# Tuning the volume per atom of CdSe (zinc blende) by pressure

Calculations with PBEsol in VASP 6.6.1 were used to determine the pressure for which CdSe (zinc blende) reaches a volume per atom of 26.90 Å³, within 0.09 Å³. Calculations are available only at 0, 1, 2, 3 and 4 GPa, so the answer is limited to these settings.

We started at 0 GPa, which gives 28.24 Å³. So far the result is too high. Because pressure lowers the volume per atom, the search continued with 2 GPa and obtained 27.26 Å³. By a linear estimate from the last two results the target lies near 2.7 GPa, so the next run was at 3 GPa, the closest available, giving 26.84 Å³. With this the target of 26.90 Å³ is met within the tolerance, and the search is complete.